The question addressed here is which share of Cs replaced by K gives CsCl (CsCl type) a mean nearest-neighbour distance of 3.32 Å, to within 0.01 Å. Runs are carried out with LDA in Quantum ESPRESSO 7.5. Only the settings 0, 25, 50, 75 and 100 % are available for these runs.

A first calculation at 0 % returns 3.44 Å. Next is 25 %, which gives 3.39 Å. It was chosen because the first run, at an extreme of the range, gave a value above the target, so only one side of the range was left to search. Fitting a straight line to the last two results puts the target at roughly 60 %. The closest setting that can be used is 50 %, and it gives 3.32 Å. With 3.32 Å at 50 %, the target of 3.32 Å is met. The search is complete after three runs.